**Finding a crystal with a given Young's modulus among crystals of four elements**

Among 9 crystals of four elements, we look for one with a Young's modulus of 38.4 GPa, within 9.0 GPa. The Young's modulus is calculated for one candidate at a time with MACE-MPA-0 in MACE. The starting point is the volume per atom of each candidate, which earlier calculations have already supplied:

| candidate | volume per atom (Å³) |
|---|---|
| HfTiSn2O8 (P-1) | 12.13 |
| Y2Sc2InN5 (P1) | 13.13 |
| Ta3NbV2N6 (P3) | 10.74 |
| ZrHfNbN3 (Imm2) | 11.67 |
| MgSiSeC (R3m) | 18.81 |
| ZrHf2Ti2N5 (R-3m) | 10.97 |
| SrScFe4Ge4 (C2/m) | 16.43 |
| ZrNb2WN4 (Cm) | 11.13 |
| Li2ZrSiO5 (P4/nmm) | 11.25 |

Earlier results for crystals of four elements show that those with a larger volume per atom mostly have a lower Young's modulus. This trend guides the choice among the candidates.

The calculation for Y2Sc2InN5, the first candidate, gives 288.2 GPa.

The last result lies above the target, which calls for a larger volume per atom. The candidate MgSiSeC, at 18.81 Å³, yields 36.8 GPa.

That result lies within the tolerance, which makes this crystal the one being sought. The search ends after two runs.